The task here is to find the strain along the line at right angles to a shortest lattice vector under uniaxial stress at which W2Se3S (single layer) has a minimum direct gap of 1.59 eV, allowing 0.01 eV either way. The calculations use r2SCAN in VASP. I can only run the calculation at the following settings: 0, +1, +2 and +3 %.

I start with a run at +3 % and obtain 1.54 eV.

Since I began at an extreme setting and the value was too low, every remaining candidate lies on one side of it. I therefore move to +2 % and obtain 1.59 eV. This is within the tolerance, so the search ends here.